We want the share of Al replaced by B at which InAlN2 (P3m1) has a mean nearest-neighbour distance of 1.71 Å, give or take 0.01 Å. To find it we run PBE calculations with VASP 6.6.1. We're limited here, because the only settings available for a run are 0, 33.3, 66.7 and 100 %.

The first run is at 66.7 %, and it comes out at 1.77 Å.
That is too high, and from a single run we can't tell which way to move, so the second run goes at 0 %. It gives 1.97 Å.
A straight line through the last two runs reaches the target at about 87 %. The nearest setting we can use is 100 %, and it gives 1.71 Å.
That result is within the tolerance, and the search ends.